Using r2SCAN in the unnamed plane-wave code, we calculate the elastic constant C44 of 8 crystals of space group Pm-3m that contain nitrogen one by one until a value of 36 GPa, within 4 GPa, turns up. Earlier calculations give the following values of volume per atom for the candidates:

```
candidate	volume per atom (Å³)
Sc3InN4	11.721
La3ScN	27.823
Ti3InN4	10.355
YIn3N4	13.203
YGa3N4	11.110
Y3CdN	22.440
Zr4C3N	12.812
YAl3N4	10.353
```

We choose candidates with one rule in mind: in earlier results for crystals of space group Pm-3m that contain nitrogen, those with a larger volume per atom mostly had a lower elastic constant C44.

We start with Sc3InN4. Its elastic constant C44 comes out as 161 GPa. The last value is too high. A larger volume per atom points to La3ScN, at 27.823 Å³, which gives 35 GPa. The result is close enough to 36 GPa, so we have found the crystal we were after.